## Which of the crystals of three elements has the wanted volume per atom

Goal: find among 13 crystals of three elements one with a volume per atom of 12.48 Å³ within 0.60 Å³. Candidates are calculated one after another using LDA in GPAW 26.7.0.

Candidates and their known mean atomic mass:

<table>
<tr><th>candidate</th><th>structure</th><th>mean atomic mass (u)</th></tr>
<tr><td>MgZnO2</td><td>P-6m2</td><td>30.42</td></tr>
<tr><td>Ca2AgPd2</td><td>Immm</td><td>80.17</td></tr>
<tr><td>MgHgSe2</td><td>P3m1</td><td>95.71</td></tr>
<tr><td>Al5BP6</td><td>P31m</td><td>27.63</td></tr>
<tr><td>NiAsS</td><td>P2_13</td><td>55.23</td></tr>
<tr><td>InAu2Pd</td><td>P3m1</td><td>153.79</td></tr>
<tr><td>Zn3BeTe4</td><td>P3m1</td><td>89.44</td></tr>
<tr><td>BaTiO3</td><td>cubic perovskite</td><td>46.64</td></tr>
<tr><td>Zr3Ga3In2</td><td>P-6m2</td><td>89.06</td></tr>
<tr><td>TiGa2Ag</td><td>P-6m2</td><td>73.80</td></tr>
<tr><td>HfSiS</td><td>P4/nmm</td><td>79.55</td></tr>
<tr><td>AlGaO3</td><td>C2/m</td><td>28.94</td></tr>
<tr><td>Ge5SnC6</td><td>P31m</td><td>46.16</td></tr>
</table>

The search relies on earlier results for crystals of three elements. In these, the volume per atom is mostly larger where the mean atomic mass is higher.

Starting candidate: InAu2Pd, with 17.11 Å³. The value is too high, so the search moves to a lower mean atomic mass. MgHgSe2 has 95.71 u, and its result is 26.65 Å³. The rule of thumb fails for MgHgSe2. Other factors besides the mean atomic mass matter. The search continues. Since the value lies above the target, we choose a lower mean atomic mass and calculate AlGaO3 (28.94 u), which gives 9.98 Å³. Linear estimate: mean atomic mass about 38.95 u. Closest left: Ge5SnC6, at 46.16 u. Value: 12.29 Å³. This is the crystal the search was for. The search ends.